This entry records the search for the biaxial strain in the (001) plane at which the minimum direct gap of PbTe (rock salt) reaches 0.528 eV, within 0.008 eV. Each run is a PBEsol calculation performed in Quantum ESPRESSO. Calculations are available only at the following settings: -1.5, 0, +1.5 and +3 %.

At 0 %, the initial calculation yields 0.611 eV.

As the result exceeds the target and the direction of change is not yet known, a further run follows at +3 %, giving 0.687 eV.

The direction of the last step was wrong. A run on the opposite side, at −1.5 %, gives 0.525 eV.

With this result inside the tolerance, the search is complete after three runs.

By interpolation between the results, the setting for exactly 0.528 eV is estimated at about −1.45 %.

Each of the preceding runs appears below, listed in the order of calculation.

| strain (%) | minimum direct gap (eV) |
|---|---|
| 0 | 0.611 |
| 3 | 0.687 |
| −1.5 | 0.525 |